We search 11 crystals that contain oxygen for one with a minimum direct gap of 2.5 eV, within 0.2 eV. Each candidate is calculated in turn with PBEsol+D3 in GPAW 26.7.0. Structure relaxation had been done separately, with PBE.

We already know the mean atomic mass of all candidates. It is listed here.

```
candidate	structure	mean atomic mass (u)
InCuO2	R-3m	53
Lu2AlGaO6	Cm	54
GaBiO4	P3_121	57
ZnBeO2	Pmn2_1	27
Ge3SnO8	Cmmm	39
SiO2	P3_221	20
MgCd2PbO4	Amm2	65
SiO2	P4_12_12	20
Al2GaInCd2O8	Pm	42
KBiO2	R-3m	70
SiO2	rutile	20
```

In earlier results for crystals that contain oxygen, a higher mean atomic mass usually came with a smaller minimum direct gap. The search makes use of this.

1. First we calculate SiO2 (P3_221) and obtain 5.9 eV.
2. The result is above the target. Next is Lu2AlGaO6, with a higher mean atomic mass of 54 u, which gives 2.9 eV.
3. Linear estimation from the last two results points to a mean atomic mass of about 59 u. Next is GaBiO4, closest at 57 u, giving 1.0 eV.

The search ends here without a match. Going by the results so far and the rule that guided the search, the crystal we want should have a mean atomic mass between 54 u and 57 u, but none of the candidates we have not yet tried falls in that range. The closest result was that of Lu2AlGaO6, at 2.9 eV.